This workflow searches for the pressure that brings the volume per atom of LiCl (rock salt) to 15.3 Å³ (tolerance 0.1 Å³). Each run is a PBEsol calculation in VASP. Only the settings 0, 2.5, 5 and 7.5 GPa are available for runs in this workflow.

Starting at 0 GPa gives a value of 16.2 Å³. At this point the result is too high. It is known that pressure lowers the volume per atom, so the search moves to 5 GPa, obtaining 14.5 Å³. A straight line through the last two runs reaches the target at about 2.6 GPa. The nearest available setting is 2.5 GPa, which gives 15.2 Å³. This lies within the tolerance, so the search ends.